# How the share of Nb replaced by V sets the formation energy of TaNb3P4 (Cm)

For TaNb3P4 (Cm), we look for the share of Nb replaced by V that brings the formation energy to -0.922 eV/atom, allowing a tolerance of 0.008 eV/atom. Each run is a PBEsol calculation in GPAW. Only the following settings can be computed: 0, 33.3, 66.7 and 100 %.

The first run, at 33.3 %, gives -1.024 eV/atom. The result falls short of the target, and we do not yet know which way to go. So we try 66.7 %, where the value is -0.960 eV/atom. A straight line through the last two runs reaches the target at about 87 %. The nearest setting available is 100 %, which gives -0.925 eV/atom. That lies close enough to the target of -0.922 eV/atom, and the search is complete after three runs.